### Search among crystals that contain gallium for a specified minimum direct gap

Using SIESTA 5.4.2 with optB88-vdW, the minimum direct gap is calculated for candidates from 13 crystals that contain gallium, one at a time, until one reaches 2.6 eV within 0.1 eV. The crystal structures were relaxed beforehand with PBEsol, a different method from the one used for the values here.

The candidates, with their previously known mean atomic masses, are these:

```
candidate             mean atomic mass (u)
GaInN2 (R-3m)                        53.14
YAlGaN3 (I4mm)                       37.94
Al3Ga2InN6 (P3m1)                    34.94
Ga4As3P (R3m)                        66.83
AlGa3In2N6 (P31m)                    45.82
Sc2Al3GaN6 (Cm)                      27.05
Sr6GaP5 (P6_3/mcm)                   62.53
Sr4AlGa3Si4H4 (P3m1)                 43.94
AlGaIn2O6 (Cm)                       42.23
AlGa2N3 (P6_3mc)                     34.74
Sr6GaN5 (P6_3/mcm)                   55.46
Y3Ga2InN6 (P3m1)                     50.42
Al3GaIn2P6 (P-4m2)                   47.18
```

The choice is guided by earlier results for crystals that contain gallium, in which a higher mean atomic mass usually accompanies a smaller minimum direct gap. A first calculation, for Sr6GaP5, returns 1.2 eV. Since the result is below the target, Sr4AlGa3Si4H4 is chosen next for its lower mean atomic mass of 43.94 u. Its result is 1.1 eV. Contrary to expectation, Sr4AlGa3Si4H4 takes the value further from the target, which shows that the mean atomic mass does not determine everything. The search goes on. With the value below the target, a candidate with a lower mean atomic mass is needed, and Sc2Al3GaN6 (27.05 u) gives 3.2 eV. Drawing a straight line through the two latest results gives a mean atomic mass of about 31.88 u. AlGa2N3, with 34.74 u, is the nearest of those remaining and gives 2.6 eV. The result is within tolerance of the target, which identifies this as the crystal sought.